**The pressure needed for a set lattice parameter a of AlCo (CsCl type)**

At which pressure does the lattice parameter a of AlCo (CsCl type) reach 2.78 Å, within 0.01 Å? Answered by PBEsol calculations in GPAW. The settings are limited to 0, 3, 6 and 12 GPa.

Run 1, at 0 GPa, gives 2.83 Å.

The result so far is too high, and pressure usually shortens the lattice parameters. 6 GPa is therefore next and gives 2.80 Å.

The last two points, joined by a straight line, give about 10.0 GPa. Closest available is 12 GPa, giving 2.78 Å.

The target of 2.78 Å is met within tolerance, so the search stops here.

All runs above are tabulated here in order of execution.

```
pressure (GPa)  a (Å)
0                2.83
6                2.80
12               2.78
```